Using GLLB-SC in GPAW, the band gap is calculated for candidates from 14 crystals of three elements in turn until one lies within 0.200 eV of 7.782 eV. The crystal structures were relaxed with PBEsol before these calculations. The following table gives the known mean atomic mass of each candidate.

| candidate | structure | mean atomic mass (u) |
|---|---|---|
| Hf3SnSe8 | P-4 | 107.2 |
| Ga3As2P | Cc | 65.0 |
| Ga4As3P | Pc | 66.8 |
| ScAlO3 | Pnma | 24.0 |
| Zr3HfO8 | Cmmm | 48.3 |
| Sr4As2O | I4/mmm | 73.8 |
| MgGeAs2 | I-42d | 61.7 |
| Al5GaP6 | P31m | 32.5 |
| CdSnF6 | R-3 | 43.1 |
| Ca3WO6 | R-3 | 40.0 |
| Zn4SeS3 | Pm | 54.6 |
| Al3GaO6 | Pm | 24.7 |
| ZnPbS2 | P-4m2 | 84.2 |
| HfSi5N8 | I-4 | 30.8 |

The candidates are crystals of three elements. For such crystals of three elements, earlier results link a higher mean atomic mass with a smaller band gap in most cases. The choice relies on this link. For the first candidate, ZnPbS2, the band gap comes out as 1.451 eV. Since the value is below the target, a crystal with a lower mean atomic mass is chosen next. This is ScAlO3 (24.0 u), which gives 7.883 eV. With this result the target of 7.782 eV is met, and the search stops after two runs.